The task is to find the share of O replaced by N at which the lattice parameter a of Hf2TiVO8 (Cm) reaches 12.856 Å, within 0.020 Å. This is answered by calculations with MACE-MPA-0 in MACE. Runs are possible at 0, 4.17, 6.25 and 12.5 %, and at no intermediate or other setting.

The first run, at 12.5 %, gives 12.910 Å.

The first run, at the extreme setting, gave a value that was too high, which leaves only one direction open. The run at 4.17 % comes next and yields 12.776 Å.

Taking the last two runs and assuming a straight line, the target is expected near 9.1 %. The nearest possible setting is 6.25 %, and it gives 12.805 Å.

The search ends without a setting that reaches 12.856 Å within the tolerance. Between the neighbouring settings 6.25 % and 12.5 % the target is crossed, but neither result is close enough. Of the two, 6.25 % comes closest with 12.805 Å. Interpolating linearly gives about 9.3 %.